**Finding the biaxial strain in the (100) plane that gives HfTi2CN2 (Immm) the wanted density**

The density of HfTi2CN2 (Immm) depends on the biaxial strain in the (100) plane. Target: 8.48 g/cm³, tolerance 0.01 g/cm³. Each run is a PET-OMat-S calculation in UPET 0.3.1. We can run at -2.4, -1.6, -0.8 and 0 % and at no other setting.

The first run is at 0 %. It gives 8.20 g/cm³.

It is known that stretching a crystal usually lowers its density. The value is too low, so -0.8 % is the next setting. It gives 8.29 g/cm³.

A linear estimate puts the target near -2.49 %. The run at -2.4 %, the nearest available, gives 8.48 g/cm³.

The target was 8.48 g/cm³. This result is within the tolerance, so the search stops.